Aim: among 11 crystals that contain gallium, find one with an effective hole mass of 0.08 mₑ, within 0.02 mₑ. Candidates are calculated one by one with r2SCAN in VASP 6.6.1. Earlier calculations give the band gap of each candidate, as listed below.

<table>
<tr><th>candidate</th><th>structure</th><th>band gap (eV)</th></tr>
<tr><td>YScGaN3</td><td>Imm2</td><td>1.357</td></tr>
<tr><td>AlGa4InP6</td><td>P3m1</td><td>1.393</td></tr>
<tr><td>Al3GaO6</td><td>Cm</td><td>4.524</td></tr>
<tr><td>Ga3InAsP3</td><td>Cm</td><td>1.374</td></tr>
<tr><td>AlGa2In3As6</td><td>P1</td><td>0.650</td></tr>
<tr><td>Sc4GaN5</td><td>R-3m</td><td>0.747</td></tr>
<tr><td>GaCuSe2</td><td>I-42d</td><td>0.560</td></tr>
<tr><td>Ga4CdSb4Se</td><td>R3m</td><td>0.374</td></tr>
<tr><td>Sc3Al2GaN6</td><td>Amm2</td><td>1.981</td></tr>
<tr><td>Al5Ga2InAs2P6</td><td>P1</td><td>1.818</td></tr>
<tr><td>GaInCd4Ag2Se8</td><td>Amm2</td><td>0.727</td></tr>
</table>

Earlier results for crystals that contain gallium show that those with a larger band gap mostly have a larger effective hole mass. This guides the choice here, though the rule is drawn from crystals that contain gallium only.

First candidate: Sc3Al2GaN6. It gives 0.42 mₑ.

Too high. The next candidate should have a smaller band gap, so AlGa4InP6 (1.393 eV) is tried. It gives 0.36 mₑ.

Above the target, so the search moves to a smaller band gap. YScGaN3, with 1.357 eV, gives 0.50 mₑ.

YScGaN3 does not follow the guide: its result is further off. Band gap alone does not decide the matter, and the search continues. Since the value is too high, Sc4GaN5 is chosen for its smaller band gap of 0.747 eV. Its result is 0.64 mₑ.

This breaks the rule of thumb, as Sc4GaN5 lies further from the target. Band gap is not everything, so the search carries on. Since the value is too high, Ga4CdSb4Se is chosen for its smaller band gap of 0.374 eV. Its result is 0.07 mₑ.

Having found the crystal that meets the target, the search stops after five runs.